Here the strain along [100] under uniaxial stress is varied until the calculated mean nearest-neighbour distance of HfSi (Pnma) lies within 0.0005 Å of 2.5820 Å. All runs use rev-vdW-DF2 in CP2K 2026.2. Runs are possible only at the following settings: -2, -1, 0, +1 and +2 %.

The search begins at -1 %, where the calculation gives 2.5892 Å. This is too high, and a single run does not show which way the setting should move, so a second run follows at 0 %. It gives 2.5861 Å. A straight line through the last two runs reaches the target at about +1.3 %. The nearest available setting is +1 %, which gives 2.5823 Å. The value is close enough to the target, and the workflow ends the search at this point.